Goal: find which of 8 crystals that contain mercury has a Debye temperature of 225 K, within 3 K. We calculate the Debye temperature one candidate at a time with Stillinger-Weber in LAMMPS.

The mean atomic mass of each candidate is already known:

```
candidate    structure  mean atomic mass (u)
Zn3Hg3Se5S        P3m1                   102
Zn7Hg2Te6S3         Cm                    96
ZnHgS2           P-4m2                    83
Zn5HgSe2S4          Cm                    68
Zn3HgTe2Se2         Pm                   101
Zn3HgTe4         P-43m                   113
ZnHg4Te4Se         I-4                   146
Hg4TeSe3         P-43m                   146
```

For crystals that contain mercury, past results show mean atomic mass and Debye temperature mostly moving in opposite directions: a higher mean atomic mass, a lower Debye temperature. That steers the search.

First candidate: Zn3HgTe4, with a Debye temperature of 190 K. Too low, so we chose Zn7Hg2Te6S3, with a lower mean atomic mass of 96 u. It gives 233 K. Drawing a straight line through the two latest points suggests a mean atomic mass near 99 u. So next is Zn3HgTe2Se2 (101 u): 226 K. This is the crystal we were looking for, found after three runs.